Which of 10 crystals of space group Pnnm has a band gap of 0.632 eV, within 0.050 eV? To find out, I calculated the band gap with r2SCAN in VASP for one candidate after another. All structures come from an earlier relaxation with PBE, and I used them as they were.

The mean atomic mass of each candidate was already known. I list it below.

| candidate | mean atomic mass (u) |
|---|---|
| FeP2 | 39 |
| RuAs2 | 84 |
| Al2O3 | 20 |
| Nb2CN | 53 |
| CoNiSn2 | 89 |
| CoAs2 | 70 |
| PtGe2 | 113 |
| FeAs2 | 69 |
| FeSb2 | 100 |
| MoP2O8 | 26 |

Among crystals of space group Pnnm, the earlier calculations mostly pair a higher mean atomic mass with a smaller band gap. I applied this rule only to crystals of space group Pnnm when choosing the next candidate. For the first candidate, MoP2O8, I obtained 1.302 eV. The value lies above the target, so I went on to Nb2CN, whose mean atomic mass is higher (53 u). It gave 0.000 eV. The last two results place the target at a mean atomic mass of about 40 u on a straight line. Nearest among the remaining crystals is FeP2 (39 u), which gave 0.669 eV. This crystal is the one I was looking for, so the search ends here.